Among 11 films that contain selenium, we want one whose work function comes to 5.14 eV, within 0.03 eV. Calculations run one candidate at a time with PBEsol in Quantum ESPRESSO.

From earlier calculations, the mean nearest-neighbour distance is already known for every candidate:

\begin{tabular}{lrrr}
\hline
candidate & crystal structure & film & mean nearest-neighbour distance (Å) \\
\hline
Ir2Se3(010) & Pbcn & 6.3 Å & 2.4084 \\
PtTeSe(11-20) & P3m1 & 7.8 Å & 2.5125 \\
TiSe(100) & Pnma & 9.6 Å & 2.4880 \\
AuSe(010) & C2/m & 5.6 Å & 2.4622 \\
NbVSe4(100) & Cmmm & 4.3 Å & 2.4545 \\
PdTeSe(11-20) & P3m1 & 7.8 Å & 2.5527 \\
SnSe(110) & rock salt & 6.3 Å & 2.8910 \\
PdSe(11-20) & NiAs type & 7.6 Å & 2.5259 \\
Sn3Se2S(10-10) & P-3m1 & 3.6 Å & 2.6461 \\
Cs2NbCuSe4(100) & Fddd & 4.3 Å & 2.6512 \\
VSe(10-10) & NiAs type & 6.3 Å & 2.3686 \\
\hline
\end{tabular}

Past results for films that contain selenium point the way: a larger mean nearest-neighbour distance has mostly come with a smaller work function, and the choice follows from that.

To start, we calculate SnSe(110) and get 4.24 eV.

That is too low, so a crystal with a smaller mean nearest-neighbour distance is next: Cs2NbCuSe4(100), whose mean nearest-neighbour distance is 2.6512 Å. It gives 3.55 eV.

The step to Cs2NbCuSe4(100) went against expectations and away from the target. The mean nearest-neighbour distance alone does not decide the outcome, and we continue from here. Since the value falls short, I move to a smaller mean nearest-neighbour distance and choose Ir2Se3(010) (2.4084 Å). The result is 5.12 eV.

This is the crystal we were looking for, so the search stops here.